Exercise: choosing from crystals that contain indium by mean nearest-neighbour distance

The exercise asked which of 10 crystals that contain indium had a mean nearest-neighbour distance of 1.958 Å, within 0.040 Å. The mean nearest-neighbour distance was calculated with PBEsol in VASP, one candidate at a time.

For every candidate, the mean atomic mass had been known beforehand. The table below gave it.

\begin{tabular}{lr}
\hline
candidate & mean atomic mass (u) \\
\hline
InPt5As (P4/mmm) & 166.4 \\
Ga2InSbAsP (Pmn2\_1) & 80.3 \\
In2PO5 (P-1) & 42.6 \\
Al2Ga3InN6 (Cm) & 38.5 \\
In3Cu5O4 (C2) & 60.5 \\
Mg5Ga2In (C222) & 47.0 \\
Y2Sc3InN6 (C2/m) & 42.6 \\
In3Ag3Bi2 (Pm) & 135.8 \\
In5Cu6Ag (P3m1) & 88.6 \\
Ga4InP5 (R3m) & 54.9 \\
\hline
\end{tabular}

For crystals that contain indium, earlier results indicated that a higher mean atomic mass mostly went with a larger mean nearest-neighbour distance. We used this to choose among the candidates.

For the first candidate, Ga2InSbAsP, the calculation gave 2.472 Å. The last value exceeded the target, so Al2Ga3InN6, with its lower mean atomic mass of 38.5 u, was calculated next, giving 1.929 Å. The value was close enough to 1.958 Å, and the search stopped with this crystal.